A target minimum direct gap among crystals that contain fluorine

This search goes through 11 crystals that contain fluorine one at a time, calculating the minimum direct gap with PW91 in GPAW 26.7.0, until one reaches 5.41 eV within 0.10 eV. For each candidate, the volume per atom from earlier calculations is as follows:

```
candidate                  volume per atom (Å³)
HgF2 (fluorite)                          14.904
SrClF (P4/nmm)                           20.234
MgF2 (fluorite)                          10.334
CaF2 (rutile)                            16.328
CsCdF3 (cubic perovskite)                18.654
MgF2 (rutile)                            11.214
CaF2 (Pmc2_1)                            14.573
PbF2 (fluorite)                          17.798
SrPbF4 (P4/mmm)                          17.218
KZnF3 (cubic perovskite)                 13.810
CaF2 (Pnma)                              12.831
```

The choice is guided by earlier results for crystals that contain fluorine: in these, a larger volume per atom usually comes with a smaller minimum direct gap. The search starts with MgF2 (fluorite), giving 6.91 eV. The result is above the target, so we moved to KZnF3, whose volume per atom is larger at 13.810 Å³. It gives 5.35 eV. This crystal matches the target of 5.41 eV, and the search stops.